**Finding the biaxial strain in the (001) plane that gives In4SbAsP2 (P-4m2) a chosen mean nearest-neighbour distance**

For In4SbAsP2 (P-4m2), we look for the biaxial strain in the (001) plane that gives a mean nearest-neighbour distance of 2.6481 Å (within 0.0010 Å). Calculations with PW91 in GPAW 26.7.0 will tell us. Runs are possible at -1.5, -0.75, 0, +0.75 and +1.5 %, and at no other setting.

The first run is at 0 %. It gives 2.6409 Å. We are too low at the moment. Recall that stretching a crystal usually moves its atoms apart. This points us to +1.5 %, which gives 2.6544 Å.

From a straight line through the last two results, we expect the target near +0.80 %. The nearest setting on offer is +0.75 %. There we get 2.6477 Å. This is close enough to the target of 2.6481 Å. We stop here.